At which pressure does LiCl (rock salt) attain an elastic constant C11 of 116.5 GPa, to within 4.0 GPa? This was determined from PBEsol calculations performed with VASP 6.6.1. Calculations are available only at the following settings: 0, 2.5, 5 and 7.5 GPa.

The search started at 7.5 GPa with a result of 130.0 GPa. The first run used the extreme setting and returned a value that was too high. This left settings on a single side of it, of which 2.5 GPa was tried next. The result was 86.9 GPa. A linear estimate from the last two results places the target near 5.9 GPa. At the closest available setting, 5 GPa, we obtain 108.9 GPa. Neither 5 GPa nor 7.5 GPa, although adjacent and bracketing the target of 116.5 GPa, yields a result within the tolerance. The closest is obtained with 5 GPa, at 108.9 GPa. A linear estimate between the two results gives about 5.9 GPa for the point at which the target would be met.